Strain along [1-100] under uniaxial stress as a handle on the mean nearest-neighbour distance of AlGa2InO6 (R3)

The question is at which strain along [1-100] under uniaxial stress the mean nearest-neighbour distance of AlGa2InO6 (R3) reaches 1.923 Å, within 0.001 Å. I answered it with MACE-MPA-0 calculations in MACE. Keep in mind that runs are only possible at -4.5, -3, -1.5 and 0 %, so the answer has to be one of those settings.

Starting at 0 %, the result is 1.950 Å.

The current value is too high, and stretching a crystal usually moves its atoms apart. That makes -1.5 % the sensible next step. It gave 1.942 Å.

A straight-line fit to the last two runs points to about -5.1 %. The nearest setting is -4.5 %, with a result of 1.923 Å.

So the answer is -4.5 %, where the value comes out at 1.923 Å (1.923 Å wanted), after three runs.